The question considered here is which pressure gives GeSnO3 (Amm2) a density of 6.01 g/cm³, to within 0.02 g/cm³. It is answered with PET-OMat-S calculations carried out in UPET 0.3.1. The set of settings at which calculations were possible is limited to 0, 2.5, 5 and 7.5 GPa.

At 0 GPa, the initial run yields 5.71 g/cm³.

The search has so far produced a value that is too low. As pressure raises the density, the next run is made at 5 GPa, which returns 5.96 g/cm³.

Since the last step fell short, the next run proceeds further in the same direction, to 7.5 GPa. It gives 6.08 g/cm³.

No setting satisfies the requirement. The target, 6.01 g/cm³, falls between the results obtained with the neighbouring settings 5 GPa and 7.5 GPa, and neither is within the tolerance. Setting 5 GPa comes nearest, with 5.96 g/cm³. Interpolating linearly between the two gives approximately 6.0 GPa.